### Crystals of space group P2_1/c: screening for a target Debye temperature

We calculate the Debye temperature of 9 crystals of space group P2_1/c one by one with MACE-MPA-0 in MACE 0.3.16 until one reaches 212 K within 10 K. The following table gives the known mean atomic mass for each candidate.

```
candidate  mean atomic mass (u)
La2YScO6                   50.8
Sn2Sb2O7                   53.9
Ti2SiGe                    49.1
TiNbO4                     34.1
IrWO4                      73.3
MgInPO5                    31.3
LaAgTeS                   101.6
NbAlO4                     30.6
CaLa2TiO6                  46.2
```

Among crystals of space group P2_1/c, a higher mean atomic mass mostly goes with a lower Debye temperature, according to earlier results. The search uses this to pick candidates.

First we calculate La2YScO6 and obtain 461 K. The result is too high, so we move to a crystal with a higher mean atomic mass: IrWO4, with 73.3 u. It gives 384 K. We are above the target and move to a higher mean atomic mass: LaAgTeS, at 101.6 u, yields 210 K. With this result the crystal matches 212 K, and the search stops after three runs.